We searched 12 crystals of space group I-4 for a crystal whose band gap equals 3.138 eV to within 0.200 eV, calculating one candidate at a time with PBEsol in GPAW 26.7.0. These calculations were performed on structures previously relaxed with r2SCAN.

The mean atomic mass was already known for every candidate and is listed below.

```
candidate	mean atomic mass (u)
HfZnCu2S4	62
BeTeO4	33
Si2Ge4SnPb	84
Al2CuAuS4	55
Li2BeSnS4	34
NaScW2O8	47
BeSO4	18
Be2SiSnP4	36
BeSeO4	25
ZnCuAgSnSe4	84
ZnGa2S4	48
TiSnS4	49
```

Candidates were selected using the trend found earlier for crystals of space group I-4: a higher mean atomic mass mostly came with a smaller band gap.

1. Starting with Si2Ge4SnPb, we obtained 0.000 eV.
2. The next candidate, Al2CuAuS4, was chosen for its lower mean atomic mass of 55 u, because the previous value was too low. It gave 1.135 eV.
3. The value was below the target. A crystal with a lower mean atomic mass, Be2SiSnP4 at 36 u, was calculated next and yielded 0.890 eV.
4. With Be2SiSnP4, the value departed from the target, contrary to the guide. Since the mean atomic mass was evidently not the only influence, more candidates were tried. The next candidate, BeSO4, was chosen for its lower mean atomic mass of 18 u, because the previous value was too low. It gave 7.171 eV.
5. A linear estimate from the two most recent results put the target near a mean atomic mass of 30 u. The closest remaining candidate was BeTeO4, with 33 u, which yielded 3.016 eV.

This crystal met the requirement, and the search ended after five runs.